Finding a crystal with a target density among crystals of space group Pm

Which of 16 crystals of space group Pm has a density of 8.4 g/cm³, within 0.3 g/cm³? The density is computed one candidate at a time with PBEsol in VASP. Known mean atomic mass of each candidate:

| candidate | mean atomic mass (u) |
|---|---|
| CoNiRhRu | 80.4 |
| Cu3PS4 | 43.7 |
| SiGe5SnC5 | 47.5 |
| InCuAgSn | 101.2 |
| Hf2Si3GeN8 | 44.7 |
| Co3PtSi2Sn2 | 83.2 |
| NiPdPt2Ge4 | 105.7 |
| HfTa2W3C6 | 97.0 |
| Mg3CdHgSe4S | 73.4 |
| Ga5InSb3P3 | 76.8 |
| ZrSiGeN4 | 35.4 |
| Hf2NbWO8 | 63.5 |
| Hf2TiPb3O9 | 78.0 |
| CoNi3Ge4 | 65.7 |
| ZrNb2PdSi4 | 62.0 |
| MnCrB7C | 19.5 |

Earlier results for crystals of space group Pm show that a higher mean atomic mass mostly goes with a higher density, which guides the choice here. Starting with Hf2TiPb3O9: 9.6 g/cm³. Since the value is too high, the next candidate is CoNi3Ge4, whose mean atomic mass is lower (65.7 u). Result: 8.4 g/cm³. This crystal fits, so the search stops.